The question is at which biaxial strain in the (11-20) plane the strain normal to the plane of In2O3 (R-3c) reaches 0.7 %. A tolerance of 0.1 % is allowed. Calculations with r2SCAN in the unnamed code answer it. The available settings are -1.5, -0.75, +0.75 and +1.5 %. No others can be used.

We start at +0.75 %. The result is -0.7 %.

The value so far is too low. We know that a crystal that is stretched in a plane usually gets thinner across it. The next setting is therefore -0.75 %. It gives 0.7 %.

This is within the tolerance. The search ends.